### Screening films with (10-10) faces by minimum direct gap

Among 12 films with (10-10) faces, one with a minimum direct gap of 1.91 eV, within 0.06 eV, was sought. Candidates were calculated one after another with PBEsol in Quantum ESPRESSO. Each candidate's mean nearest-neighbour distance, as obtained in earlier calculations, is given in the following table.

| candidate | crystal structure | film | mean nearest-neighbour distance (Å) |
|---|---|---|---|
| Sc2AlN3(10-10) | P-3m1 | 5.3 Å | 1.94 |
| VInC2(10-10) | P6_3mc | 5.9 Å | 1.97 |
| ZnSe(10-10) | wurtzite | 10.4 Å | 2.39 |
| Cd3Se2S(10-10) | – | 11 Å, S at the surface | 2.53 |
| CaMgO2(10-10) | R-3m | 4.6 Å | 2.03 |
| GaSb(10-10) | wurtzite | 3.7 Å | 2.62 |
| Zr2HfS6(10-10) | P-3m1 | 8.1 Å | 2.44 |
| NaLaTe2(10-10) | R-3m | 4.0 Å | 3.00 |
| ScGaO3(10-10) | P6_3/mmc | 8.6 Å | 1.96 |
| ScAuO2(10-10) | P6_3/mmc | 11.2 Å | 2.03 |
| BeO(10-10) | wurtzite | 14.0 Å | 1.61 |
| Al4As3P(10-10) | – | 14 Å, P at the surface | 2.40 |

Earlier results for films with (10-10) faces showed that those with a larger mean nearest-neighbour distance mostly had a smaller minimum direct gap. This trend guided the choice of candidates. Candidate 1, Cd3Se2S(10-10), gave a minimum direct gap of 1.20 eV. The result lay below the target. The next candidate, ZnSe(10-10), had a smaller mean nearest-neighbour distance (2.39 Å) and gave 1.69 eV. Too low. A smaller mean nearest-neighbour distance was sought, and CaMgO2(10-10), at 2.03 Å, gave 1.90 eV. This crystal met the target, so the search stopped here.